**ZrHfN2 (P-6m2): adjusting the biaxial strain in the (0001) plane to match a given mean nearest-neighbour distance**

Here is a search problem. For ZrHfN2 (P-6m2), at which biaxial strain in the (0001) plane does the mean nearest-neighbour distance come to 2.2967 Å within 0.0030 Å? The runs use PBE in VASP. The available settings are limited to -1.5, 0, +1.5 and +3 %.

Our first try is at 0 %, and it comes out at 2.2781 Å.

With the result too low, we use a piece of physics: stretching a crystal usually moves its atoms apart. That puts the next setting at +1.5 %, and the calculation gives 2.2954 Å.

That is close enough to the target of 2.2967 Å, and we can stop.